### Screening crystals of two elements for a given minimum direct gap

Target: a minimum direct gap of 2.1 eV, within 0.3 eV. Candidates: 12 crystals of two elements. Method: PBE+D3 in VASP 6.6.1, one candidate per run. Known beforehand for all candidates is the mean atomic mass, given here:

| candidate | mean atomic mass (u) |
|---|---|
| BaS (rock salt) | 84.7 |
| GaS (P6_3/mmc) | 50.9 |
| Rb2S (P6_3/mmc) | 67.7 |
| AlN (wurtzite) | 20.5 |
| InSe (P-6m2) | 96.9 |
| KC (I4_1/acd) | 25.6 |
| SiC (P6_3mc) | 20.0 |
| CaF2 (fluorite) | 26.0 |
| GaAs (wurtzite) | 72.3 |
| BeCl2 (Ibam) | 26.6 |
| AlN (rock salt) | 20.5 |
| GaAs (zinc blende) | 72.3 |

For crystals of two elements, earlier results link a higher mean atomic mass to a smaller minimum direct gap in most cases. Candidates are chosen with this in mind.

The search starts with SiC, which gives 3.3 eV. Since the value is above the target, the search moves to a higher mean atomic mass. BeCl2, at 26.6 u, yields 6.8 eV. With BeCl2, the value moved away from the target instead of toward it. The mean atomic mass is only a rough guide. The search proceeds. Since the value is above the target, the search moves to a higher mean atomic mass. BaS, at 84.7 u, yields 2.3 eV. With this result inside the tolerance, the crystal is identified and the search is complete after three runs.